### Setting the volume per atom of TaNb2C3 (P-3m1) through the choice of strain along [0001] under uniaxial stress

Target: a volume per atom of 11.27 Å³ for TaNb2C3 (P-3m1), give or take 0.01 Å³. The setting to find is the strain along [0001] under uniaxial stress. Calculations are done with PET-MAD-S 1.6 in UPET 0.3.1. The available settings are 0, +1.2, +2.4 and +3.6 %. There are no runs at any other setting.

Starting point: +2.4 %, which gives 11.35 Å³. Current value: too high. The physics says that stretching a crystal usually gives it more volume, so the next setting is +1.2 %, and it yields 11.31 Å³.

On a straight line through the last two results, the target sits at about 0.0 %. At 0 %, the nearest setting, we get 11.27 Å³. Inside the tolerance. The search finishes after three runs.